At which biaxial strain in the (10-10) plane does the band gap of Ti2GaCuO6 (R3) come to 0.840 eV, within 0.006 eV? This is determined below with mBJ in VASP. The geometries used here had been obtained beforehand by relaxation with PBEsol. The settings considered here are restricted to -3.6, -2.4, -1.2 and 0 %.

Starting at 0 %, the calculation gives 0.886 eV. Since the result at the outermost setting already exceeded the target, only settings on one side were left. The calculation was then repeated with -1.2 %, which gave 0.837 eV. This lies within the tolerance, and the search was concluded after two runs. An exact value of 0.840 eV would correspond, by interpolation between the runs, to roughly -1.13 %.